Setting the biaxial strain in the (0001) plane to hit a target density for Al2SbP (R3m)

The question was which biaxial strain in the (0001) plane brings the density of Al2SbP (R3m) to 3.453 g/cm³, give or take 0.010 g/cm³. I answered it with PBE runs in SIESTA. Keep in mind that the settings are limited to -2, -1, 0, +1 and +2 %.

At 0 %, the result was 3.347 g/cm³. The value so far is too low. We know that stretching a crystal usually lowers its density. So I tried -2 % next. It gives 3.452 g/cm³. This lies within the tolerance of the target. The search took two runs.